For Mg5ZnO6 (P2/m), the volume per atom should come to 9.52 Å³, within 0.01 Å³, and the task is to find the strain along [001] under uniaxial stress that does this. Calculations are made with SevenNet-l3i5 in SevenNet 0.13.0. The calculations can be set up at -3.6, -2.4, -1.2 and 0 %, and at no other settings.

The first run, at 0 %, gives 9.73 Å³. So far the result is too high. It is known that stretching a crystal usually gives it more volume. That points to −2.4 % as the next setting, and it gives 9.59 Å³.

A straight line through the last two runs reaches the target at about −3.6 %. The nearest available setting is −3.6 %, which gives 9.53 Å³. The target of 9.52 Å³ is now met within the tolerance, so the search ends after three runs.